Biaxial strain in the (0001) plane as a control on the strain normal to the plane of CsKHfF6 (P3m1)

For CsKHfF6 (P3m1), the question is which biaxial strain in the (0001) plane yields a strain normal to the plane of 1.765 % within 0.200 %. Calculations with PBE, carried out in SIESTA, provide the answer. Calculations are available only at the following settings: -2.4, -1.2, +1.2 and +2.4 %.

The search opens with a run at +2.4 %, which gives -1.756 %. The current value is too low, and the physics offers a clear guide here: a crystal that is stretched in a plane usually gets thinner across it. Following this, the search turns to -1.2 %, where the value is 1.275 %. That moved toward the target without reaching it. Continuing in the same direction to -2.4 % gives 2.326 %. The settings -2.4 % and -1.2 % are neighbours in the available range, and the target of 1.765 % lies between their results, yet neither result falls within the tolerance. The closest is -1.2 %, with 1.275 %. A straight line between the two results would reach the target at about -1.8 %.